For Li2O (antifluorite), I searched for the biaxial strain in the (111) plane that brings the minimum direct gap to 8.017 eV ± 0.030 eV. All runs used G0W0@PBEsol in VASP. The geometries come from a prior relaxation with PBEsol. Only the settings -1.2, 0, +1.2 and +2.4 % are open to me for calculations.

At 0 %, the first result was 7.870 eV. With the value too low and only one run done, I chose +1.2 % as a probe. It gave 7.669 eV. From a straight line through the last two runs I expected the target near -0.9 %. The run at -1.2 %, the nearest setting, gave 7.999 eV. The result lies within the tolerance of the target, so no further runs are needed.